**The formation energy of crystals that contain zinc and the search for a target value**

Among 12 crystals that contain zinc, a crystal with a formation energy of −0.77 eV/atom is sought, with a tolerance of 0.09 eV/atom. Each candidate is calculated in turn, using LDA in CP2K 2026.2. The table below lists the mean nearest-neighbour distance for each candidate. The values come from earlier calculations.

```
candidate    structure  mean nearest-neighbour distance (Å)
Zn5Al3            F222                                2.711
InGaZnO4           R3m                                1.971
CaZnGeSb2        P-6m2                                2.741
Zn3Cd3SeS5          Cm                                2.363
ZnSiPbS4           R3m                                2.384
ZnSnSb2          I-42d                                2.650
ZnAlInO4           R3m                                1.930
ZnAlInO4          Imma                                1.957
ZnCd3Se4          P3m1                                2.541
Mg3ZnTe4         P-43m                                2.686
Zn2AsI            P3m1                                2.454
Zn2CdHgSe3S         Pm                                2.436
```

Among crystals that contain zinc, a larger mean nearest-neighbour distance mostly goes with a higher formation energy, as earlier results show. The search uses this to choose the next candidate.

ZnCd3Se4 is calculated first. The result is −0.55 eV/atom. Since the result lies above the target, a crystal with a smaller mean nearest-neighbour distance is taken next: Zn2CdHgSe3S, at 2.436 Å, which gives −0.52 eV/atom. The result for Zn2CdHgSe3S runs against the expected trend. Thus the mean nearest-neighbour distance is not the only factor. Since the result lies above the target, a crystal with a smaller mean nearest-neighbour distance is taken next: Zn3Cd3SeS5, at 2.363 Å, which gives −0.74 eV/atom. This crystal is therefore the one that was sought.